**Screening of crystals that contain nitrogen by transverse speed of sound**

A search was made among 12 crystals that contain nitrogen for a transverse speed of sound of 4.178 km/s, within 0.100 km/s, with each candidate calculated in turn using PBE in SIESTA. For each candidate, the volume per atom obtained in earlier calculations is listed in the table that follows.

| candidate | structure | volume per atom (Å³) |
|---|---|---|
| ScInN2 | P4/mmm | 12.477 |
| Li2ZrN2 | P-3m1 | 10.399 |
| TaNbN2 | P-6 | 11.587 |
| Hf3N4 | Fd-3m | 13.397 |
| HfCuN2 | P3m1 | 12.045 |
| MgGeN2 | R-3m | 9.980 |
| Si3N4 | I-43d | 9.868 |
| ZrN | NiAs type | 12.204 |
| TiN | rock salt | 9.629 |
| HfTiN2 | P4/mmm | 10.847 |
| ZnGeN2 | R3m | 12.123 |
| TiN | NiAs type | 9.668 |

The choice of candidates was guided by earlier results for crystals that contain nitrogen, in which the transverse speed of sound was mostly lower where the volume per atom was larger. TaNbN2 was calculated first, and its transverse speed of sound was found to be 4.027 km/s. To raise the result, a candidate with a smaller volume per atom was selected, namely HfTiN2 (10.847 Å³). It gave 4.150 km/s. This result identified the crystal that had been sought, after two runs.